Finding a crystal with a chosen Debye temperature among crystals of space group P4/mmm

PBEsol calculations in VASP, one candidate at a time, are used to find which of 13 crystals of space group P4/mmm has a Debye temperature of 280.14 K to within 10.00 K. The table lists the mean nearest-neighbour distance of each candidate, taken from earlier calculations.

| candidate | mean nearest-neighbour distance (Å) |
|---|---|
| TiTa2Mo3 | 2.7464 |
| Sr2TaAlO6 | 2.0796 |
| LaScAs2 | 2.8963 |
| HfTiH4 | 1.9433 |
| Sc2BiSb | 2.9379 |
| Ba2InSbO6 | 2.1848 |
| W3MoO12 | 1.9003 |
| TaSF2 | 2.1021 |
| Fe6CoPt | 2.4605 |
| LaPd2Pb | 3.0351 |
| YScSb2 | 2.9886 |
| Rh2WMo | 2.7207 |
| NiPt2Os | 2.6748 |

In earlier results for crystals of space group P4/mmm, mean nearest-neighbour distance and Debye temperature mostly move in opposite directions: a larger mean nearest-neighbour distance goes with a lower Debye temperature. The next candidate is chosen on that basis.

Starting with LaPd2Pb: 164.87 K.

The result is too low. Moving to a smaller mean nearest-neighbour distance, NiPt2Os at 2.6748 Å gives 367.07 K.

Linear estimate: target near mean nearest-neighbour distance 2.8297 Å. LaScAs2, at 2.8963 Å, is closest among those left and gives 322.54 K.

Above target. Next is YScSb2, with a larger mean nearest-neighbour distance of 2.9886 Å: 279.60 K.

This crystal matches the target within the tolerance, which ends the search after four runs.